Search for the strain along [110] under uniaxial stress that gives Hf2TiSiO8 (I-4m2) a target uniaxial stress

For Hf2TiSiO8 (I-4m2), the strain along [110] under uniaxial stress is varied until the uniaxial stress equals 1.923 GPa within 0.300 GPa. All runs use optB88-vdW in CP2K. No settings other than -2.4, -1.2, +1.2 and +2.4 % are available for runs.

The first run is made at -1.2 %. Result: -1.737 GPa. The value so far is too low. Since more stretching needs more tensile stress, +2.4 % was run next. It gave 3.549 GPa. The last two runs, joined by a straight line, point to about +1.3 %. At +1.2 %, the nearest available, 1.763 GPa is obtained. This is within the tolerance of the target, and the search ends.